Finding the biaxial strain in the (001) plane that gives MnNi2Pt (Pmm2) a target density of states near the Fermi level

This workflow looks for the biaxial strain in the (001) plane that brings the density of states near the Fermi level of MnNi2Pt (Pmm2) to 1.04 states/eV per atom, with a tolerance of 0.01 states/eV per atom. The calculations use PBEsol in VASP 6.6.1. No run can be made at settings other than -2, -1, 0, +1 and +2 %.

The search starts at 0 %, where the result is 1.09 states/eV per atom. This is above the target, and a single run does not show which way to move, so a second run is made at +1 %. It gives 1.06 states/eV per atom.

The last two results define a straight line that reaches the target at about +1.7 %. Since the closest setting available is +2 %, the next run uses it and gives 1.03 states/eV per atom. With this result inside the tolerance, the workflow stops, having used three runs in total.

The table below lists every run described above, in the order in which it was made.

```
strain (%)	DOS within 0.2 eV of the Fermi level (states/eV per atom)
0	1.09
1	1.06
2	1.03
```